**Selecting from crystals that contain aluminium by minimum optical phonon frequency**

Problem: which of the 11 crystals that contain aluminium has a minimum optical phonon frequency of 105 cm⁻¹, to within 3 cm⁻¹? The minimum optical phonon frequency is calculated with PET-OMat-S in UPET, one candidate at a time.

The candidates and their bulk moduli, as found in earlier calculations, are given in the table.

| candidate | structure | bulk modulus (GPa) |
|---|---|---|
| AlGa2In3Sb6 | C2 | 40.3 |
| AlGaBiP | Pmm2 | 52.6 |
| Al4AuPt | Cccm | 115.8 |
| ScAl2N3 | I-4m2 | 168.1 |
| AlGa2In2As5 | Cm | 55.4 |
| TiAlPdAs | Pmn2_1 | 105.0 |
| Al3Ga2Sb2As3 | R3m | 53.9 |
| NbAlWC | P-3m1 | 181.5 |
| Al3CoAgPt | P4mm | 132.8 |
| ZrMn6Al3As3 | P-6m2 | 136.8 |
| AlIn6As5N2 | Cm | 60.9 |

Earlier results for crystals that contain aluminium show that those with a higher bulk modulus mostly have a higher minimum optical phonon frequency. This guides the choice.

The first candidate is Al3Ga2Sb2As3. Its minimum optical phonon frequency comes out at 38 cm⁻¹.

Below target, so the next candidate has a higher bulk modulus. This is TiAlPdAs, at 105.0 GPa, giving 79 cm⁻¹.

The linear estimate for the bulk modulus is about 137.4 GPa. The nearest candidate left is ZrMn6Al3As3 (136.8 GPa), giving 105 cm⁻¹.

We have found the crystal matching 105 cm⁻¹, after three runs.